We seek the biaxial strain in the (0001) plane at which Ga4Se3S (P3m1) attains a mean nearest-neighbour distance of 2.408 Å, within 0.002 Å, using r2SCAN+D3(BJ) calculations in VASP. Calculations are, however, available only at -4.5, -3, -1.5 and 0 %, so the answer must be drawn from these settings alone.

Starting at 0 %, one obtains 2.418 Å.

-3 % is the setting taken next. The reasoning is straightforward: the value is at present too high, and stretching a crystal usually moves its atoms apart. At -3 % the calculation gives 2.393 Å.

Taking the last two results to lie on a straight line gives an estimate of about -1.2 %, and the run is made at the nearest available setting, -1.5 %. It gives 2.408 Å.

The target of 2.408 Å is thereby met to within the tolerance, and the search stops here.

The calculations just described are summarised, run by run and in the order performed, in the following table.

| strain (%) | mean nearest-neighbour distance (Å) |
|---|---|
| 0 | 2.418 |
| -3 | 2.393 |
| -1.5 | 2.408 |